The question for SiC (rock salt) is at which biaxial strain in the (001) plane its mean nearest-neighbour distance reaches 1.98 Å, within 0.01 Å. We answer it with PET-OMat-S calculations in UPET. It is worth keeping in mind that the runs are limited to a fixed set of settings, namely 0, +1, +2 and +3 %.

We start at 0 % and obtain 2.03 Å. Since the first run, made at the end of the range, gave a value that was too high, every setting that could lower it lies on the same side. We take +1 % next and find 2.01 Å. We continue in the same direction to +2 %, since the last step did not go far enough, and obtain 2.00 Å. The change was in the right direction, yet too small. Going further, to +3 %, gives 1.98 Å. Since this lies within the tolerance, no further runs are needed. In total the search took four runs.

All of the runs discussed so far are collected in the following table in the order they were carried out.

```
strain (%)  mean nearest-neighbour distance (Å)
0                                          2.03
1                                          2.01
2                                          2.00
3                                          1.98
```